Target mean nearest-neighbour distance of ZnS (P6_3mc): scan over strain along [1-100] under uniaxial stress

The aim was to find the strain along [1-100] under uniaxial stress at which the mean nearest-neighbour distance of ZnS (P6_3mc) reached 2.3277 Å, within 0.0009 Å. This was answered with Stillinger-Weber calculations in LAMMPS. Runs were possible only at the following settings: -3, -2, -1 and 0 %.

At 0 %, the first run gave 2.3408 Å.
The result up to this point was too high, and stretching a crystal usually moves its atoms apart. The search therefore went on with -2 %, which gave 2.3281 Å.
That met the target of 2.3277 Å within the tolerance, so the search stopped.